The maximum zone-centre phonon frequency without LO shift of 11 crystals that contain yttrium is calculated one candidate at a time, with PET-OMat-S in UPET 0.3.1, until one reaches 595 cm⁻¹ within 20 cm⁻¹.

The following table gives the known mean atomic mass of each candidate.

```
candidate	structure	mean atomic mass (u)
YGaIn2N4	Cm	55.5
Y3InC	Pm-3m	78.7
YSc2Ga3N6	Cm	39.3
YHg	CsCl type	144.7
LaYTa2S8	Cm	70.5
YMnC	P4/nmm	52.0
Y2AlGaP4	Cm	49.8
YAlInN3	Imm2	45.5
YS2	C2/m	51.0
GdYPt2Bi2	R3m	175.7
YGa5N6	C2/m	43.5
```

Earlier results for crystals that contain yttrium show that a higher mean atomic mass mostly goes with a lower maximum zone-centre phonon frequency without LO shift. This guides the choice of candidates.

1. YGa5N6 is calculated first and gives 648 cm⁻¹.
2. The value lies above the target, so YGaIn2N4 is chosen for its higher mean atomic mass, 55.5 u. It yields 604 cm⁻¹.

That is close enough to the target, and this crystal is the one looked for.